The task is to find, among 12 crystals that contain tin, one whose bulk modulus is 64.4 GPa to within 7.0 GPa. Each candidate is calculated in turn with SevenNet-0 in SevenNet 0.13.0.

We start from known values. The mean nearest-neighbour distance of each candidate has been calculated before, and the table shows the results.

| candidate | mean nearest-neighbour distance (Å) |
|---|---|
| Ti2SiSnO8 (Pmmm) | 1.919 |
| Si4Ge5Sn (Cm) | 2.444 |
| NiPd2Sn (Pmmn) | 2.769 |
| SiSnC2 (R3m) | 1.998 |
| MgIn2SnO6 (P-6m2) | 2.053 |
| Si3Ge2SnN8 (C2) | 1.782 |
| LaCeCu2Sn2 (P-6m2) | 2.851 |
| ZrGeSn2O8 (Cmm2) | 1.997 |
| Rb2SrSnBr6 (P2_1/c) | 3.117 |
| Sn4Te3SeS4 (Cm) | 2.695 |
| SnTe (rock salt) | 3.205 |
| SiGeSn2 (P3m1) | 2.544 |

Since earlier results for crystals that contain tin show the bulk modulus mostly falling as the mean nearest-neighbour distance rises, we choose candidates with this in mind. We start with Sn4Te3SeS4. The calculation gives 25.1 GPa. Too low. We therefore choose Si4Ge5Sn, whose mean nearest-neighbour distance is smaller (2.444 Å), and find 64.7 GPa. This crystal meets the requirement, and we stop here after two runs.